### Finding the share of P replaced by As that gives AlGa2P3 (Cc) a chosen density

The task here is to find the share of P replaced by As that brings the density of AlGa2P3 (Cc) to 4.24 g/cm³, with a tolerance of 0.06 g/cm³. The answer comes from calculations with PBEsol+D3 using GPAW. Calculations are available only at the following settings: 0, 16.7, 50, 83.3 and 100 %.

At 100 %, the first calculation gives 4.78 g/cm³. Since the first run already sat at one end of the range of settings and its value was too high, the remaining candidates all lie on one side of it. Of these, 50 % comes next, and it gives 4.20 g/cm³.

This is within the tolerance of the target, so the search ends here. By interpolation between the runs, we can estimate that exactly 4.24 g/cm³ is reached at about 53.4 %.